Which strain along [110] under uniaxial stress brings CdSe (zinc blende) to the wanted transverse strain

Here is how I looked for the strain along [110] under uniaxial stress that brings the transverse strain of CdSe (zinc blende) to 0.492 %, within 0.100 %. All runs used N12 in VASP. For the setting itself, the options are limited to -3, -1.5, +1.5 and +3 %.

The run at +3 % came first, with -1.034 %. With the current value too low, and given that a crystal that is stretched in one direction usually shrinks across it, the sensible next step was +1.5 %. It produced -0.513 %. A linear estimate from the last two runs gives about -1.4 %. Running at -1.5 %, the nearest setting available, gave 0.502 %. With that, the target of 0.492 % is met within the tolerance, and the search is done.